Calculations with PET-OMat-S+D3(BJ), run in UPET, are used to find the share of Te replaced by Se at which BiSb3Te6 (single layer) has a formation energy of -0.132 eV/atom to within 0.006 eV/atom. The choice of setting is confined to 0, 33.3, 50, 83.3 and 100 %.

The search starts at 83.3 %, which gives -0.196 eV/atom.

The value is too low. With only one run the direction is unknown, so a second run follows at 50 %, giving -0.149 eV/atom.

A linear estimate from the last two runs puts the target near 38 %. The closest setting available, 33.3 %, gives -0.118 eV/atom.

No setting meets the target. 33.3 % and 50 % are neighbours, and -0.132 eV/atom lies between their results, but neither is within the tolerance. The closest is 33.3 %, at -0.118 eV/atom. A straight line between the two reaches -0.132 eV/atom at about 41 %.